Among 12 crystals that contain gallium, which one has a formation energy of -0.407 eV/atom (within 0.040 eV/atom)? We compute candidates singly with PW91 in SIESTA.

Earlier calculations supply the mean nearest-neighbour distance for all candidates. We list them in the table below.

<table>
<tr><th>candidate</th><th>structure</th><th>mean nearest-neighbour distance (Å)</th></tr>
<tr><td>ScGaN2</td><td>R-3m</td><td>2.19</td></tr>
<tr><td>GaInSbAs</td><td>R3m</td><td>2.60</td></tr>
<tr><td>GaInAg2S4</td><td>Ama2</td><td>2.41</td></tr>
<tr><td>Ga8SbAs2P5</td><td>R3m</td><td>2.43</td></tr>
<tr><td>GaInCu2O4</td><td>P2/m</td><td>1.92</td></tr>
<tr><td>AlGaPN</td><td>P3m1</td><td>2.06</td></tr>
<tr><td>Ga4NiCu4Au</td><td>P4mm</td><td>2.60</td></tr>
<tr><td>Ga3In2As5</td><td>R3m</td><td>2.55</td></tr>
<tr><td>V3Ga</td><td>Cmmm</td><td>2.61</td></tr>
<tr><td>GaCuO2</td><td>P6_3/mmc</td><td>1.91</td></tr>
<tr><td>AlGaAg2Te4</td><td>I-4</td><td>2.71</td></tr>
<tr><td>YGaN2</td><td>R-3m</td><td>2.29</td></tr>
</table>

Earlier results on crystals that contain gallium guide the search. In that group, crystals whose mean nearest-neighbour distance is larger mostly have a higher formation energy. A first calculation for AlGaAg2Te4 yields -0.295 eV/atom. Since the value is too high, we choose V3Ga, with a smaller mean nearest-neighbour distance of 2.61 Å, and obtain -0.075 eV/atom. The result for V3Ga moves away from the target, against the rule of thumb, so the mean nearest-neighbour distance is not all that counts. The search continues. Since the value is too high, we choose GaInAg2S4, with a smaller mean nearest-neighbour distance of 2.41 Å, and obtain -0.432 eV/atom. That matches the target -0.407 eV/atom within the tolerance, and the search stops at this crystal after three runs.